### What pressure brings the mean nearest-neighbour distance of TaWMo2C4 (P3m1) to a target value

Using PBEsol in GPAW, I searched for the pressure at which TaWMo2C4 (P3m1) has a mean nearest-neighbour distance of 2.1765 Å, within 0.0004 Å. Runs were only possible at 0, 1.5, 3 and 4.5 GPa, so the answer is limited to those points.

At 3 GPa, the first calculation comes out at 2.1793 Å.

Given that pressure usually brings the atoms closer together and that the result is too high, 4.5 GPa is next. That run returned 2.1765 Å. That is within tolerance of the target, so the search stops here.